The target is an in-plane stress of 1.9 GPa for Pb2TeS (Pmm2), within 0.2 GPa, and the setting to find is the biaxial strain in the (100) plane. The runs used r2SCAN in VASP. Runs are possible only at -3, -1.5, +1.5 and +3 %.

I started at -3 %, which gives -2.3 GPa.

The value so far is too low. Since more stretching needs more tensile stress, the next run was -1.5 %, which gave -1.1 GPa.

Still short of the target in the right direction. A run at +1.5 %, further on, gives 1.0 GPa.

The linear estimate from the last two runs is about +2.8 %. The closest setting available is +3 %, giving 1.9 GPa.

The result is within the tolerance. The search is finished after four runs.